Locating a target band gap among crystals that contain gallium

Here the task is to find, among 8 crystals that contain gallium, a crystal with a band gap of 4.44 eV, within 0.05 eV. The band gap is calculated in GPAW 26.7.0 with PBE, candidate by candidate. Before these calculations, the structures were relaxed with LDA. Below, each candidate is listed with its mean atomic mass, which is already known.

\begin{tabular}{lr}
\hline
candidate & mean atomic mass (u) \\
\hline
YGaBiN3 (P3m1) & 68.27 \\
GaInCd3GeO8 (Cm) & 51.60 \\
GaP (R-3m) & 50.35 \\
GaIn3SbP3 (R3m) & 78.61 \\
AlGaIn2Sb4 (R3m) & 101.67 \\
Al2GaInSe6 (Cm) & 71.23 \\
Sc3GaO6 (R3) & 30.06 \\
GaInN2 (P3m1) & 53.14 \\
\hline
\end{tabular}

Among crystals that contain gallium, a higher mean atomic mass has mostly gone together with a smaller band gap in earlier results, and the choice of candidates follows this trend. First, GaInCd3GeO8 is calculated. Its band gap comes out as 0.54 eV. Too low a result calls for a lower mean atomic mass. The choice falls on Sc3GaO6, whose mean atomic mass is 30.06 u, and it gives 4.46 eV. With this result the search is complete after two runs, and this crystal is the one sought.